This search goes through 11 crystals of space group P2_1/m to find a bulk modulus of 10.42 GPa, within 1.00 GPa. We calculate the bulk modulus with rVV10 in the unnamed code for one crystal at a time. Earlier calculations give the formation energy of each candidate, as the following table lists.

| candidate | formation energy (eV/atom) |
|---|---|
| ThSe3 | -1.339 |
| Ge2SeS | -0.345 |
| ThS3 | -1.691 |
| MoO3 | -2.086 |
| Sn3Se3S | -0.420 |
| WMoTeS3 | -0.698 |
| HfIn2Se3 | -0.808 |
| PbH9C3I | -0.129 |
| WSnTeS3 | -0.319 |
| ReWTeS3 | -0.442 |
| WMoO6 | -2.174 |

To choose among the candidates, the search uses what earlier results show for crystals of space group P2_1/m, namely that a higher formation energy mostly comes with a lower bulk modulus.

1. The search starts with WSnTeS3, whose bulk modulus comes out as 32.72 GPa.
2. This is too high, so the next candidate has a higher formation energy: PbH9C3I, with -0.129 eV/atom. It gives 9.87 GPa.

This value meets the target of 10.42 GPa, so the search has found its crystal.